### A search over strain along [010] under uniaxial stress for a chosen volume per atom of Na4PtRuSb4 (C2/m)

Calculations with PBE in SIESTA 5.4.2 were used to determine at which strain along [010] under uniaxial stress the volume per atom of Na4PtRuSb4 (C2/m) came to 26.07 Å³, within 0.01 Å³. Runs could be performed only at 0, +0.75, +1.5 and +2.25 %.

The search began at 0 %, which gave 25.98 Å³.

The value so far was too low. Since stretching a crystal usually gives it more volume, the next run used +0.75 %, which gave 26.07 Å³.

The search was therefore finished, having reached 26.07 Å³ within the tolerance.